## Tuning the minimum direct gap of SiO2 (P6_222) by biaxial strain in the (11-20) plane

At which biaxial strain in the (11-20) plane does the minimum direct gap of SiO2 (P6_222) come to 5.78 eV, within 0.01 eV? We answer this with PBE+D3(BJ) calculations in CP2K. We take the crystal structures as relaxed with r2SCAN and do not relax them again. Runs are available at -2, -1, 0, +1 and +2 % and at no other setting.

We start at 0 % and obtain 5.87 eV. The value lies above the target. With only one run, the direction is unclear, so a second run at +1 % follows and gives 5.78 eV. This is within the tolerance, so the search ends.